Goal: find among 10 crystals of three elements one with a volume per atom of 28.5 Å³ within 0.6 Å³. Candidates are calculated one after another using PBE in VASP.

The table lists the mean atomic mass of all candidates, known beforehand.

| candidate | structure | mean atomic mass (u) |
|---|---|---|
| Al5InSb6 | C2 | 82 |
| YTaSe3 | P6_3/mmc | 101 |
| CoRu3Si4 | P4/mmm | 59 |
| Al2Ga3Sb3 | P3m1 | 79 |
| BaCd3Se4 | Im-3m | 99 |
| Be3CdTe4 | P-4m2 | 81 |
| ZrPbO4 | P4/mmm | 60 |
| NaSi2P3 | P-3m1 | 29 |
| Be3PdP3 | Pm-3m | 32 |
| HfSnO4 | P2/m | 60 |

The search relies on earlier results for crystals of three elements. In these, the volume per atom is mostly larger where the mean atomic mass is higher.

1. Be3PdP3 is calculated first. It gives 15.3 Å³.
2. The value is too low, so the search moves to a higher mean atomic mass. Al2Ga3Sb3 has 79 u, and its result is 28.2 Å³.

This is the crystal the search was for. The search ends.